## Finding the pressure at which GeO2 (rutile) reaches a set density

At which pressure does the density of GeO2 (rutile) come to 7.32 g/cm³? The tolerance is 0.06 g/cm³. Runs are done with r2SCAN in the unnamed plane-wave code. The available settings are -2, -1, 0, 1.8, 4.2, 9, 18, 30, 45 and 60 GPa. No others can be run.

The search starts at -1 GPa, which gives 6.20 g/cm³. The value so far is too low. It is known that pressure raises the density. So the next setting is 9 GPa. It gives 6.44 g/cm³. By a straight line through the last two results, the target lies near 45.7 GPa. 45 GPa is the closest setting available. It yields 7.09 g/cm³. The last two points on a straight line give about 57.7 GPa for the target. The run goes to 60 GPa, the nearest option, and gives 7.31 g/cm³. The target was 7.32 g/cm³. This result is within the tolerance. No further runs are needed.